Using LDA in CP2K 2026.2, I searched for the pressure that gives MnTe (NiAs type) a lattice parameter a of 3.902 Å, within 0.006 Å. Only the settings 0, 2, 4 and 6 GPa can be calculated here.

The first run, at 0 GPa, gives 3.991 Å.

The value so far is too high. Since pressure usually shortens the lattice parameters, I moved to 2 GPa, which gave 3.946 Å.

A linear estimate from the last two runs puts the target near 4.0 GPa, so I run at 4 GPa, the closest available setting. It gives 3.903 Å.

This falls within the tolerance, so I ended the search.